I want to know at which pressure the mean nearest-neighbour distance of Al3B4N7 (Cm) comes to 1.5171 Å, within 0.0006 Å. To find out, I run r2SCAN+rVV10 calculations in VASP 6.6.1. For this question, I am limited to 0, 2, 4, 6 and 8 GPa.

I start with a run at 8 GPa and obtain 1.5085 Å.
My result is too low at this point. Since pressure usually brings the atoms closer together, the next setting should be 6 GPa. It gives 1.5113 Å.
Fitting a straight line through the two latest runs, I estimate 1.9 GPa. At 2 GPa, the closest setting available, the value is 1.5173 Å.
That meets the tolerance, and the search is complete.

Here, in the order in which I made them, are all the runs discussed so far.

```
pressure (GPa)  mean nearest-neighbour distance (Å)
8                                            1.5085
6                                            1.5113
2                                            1.5173
```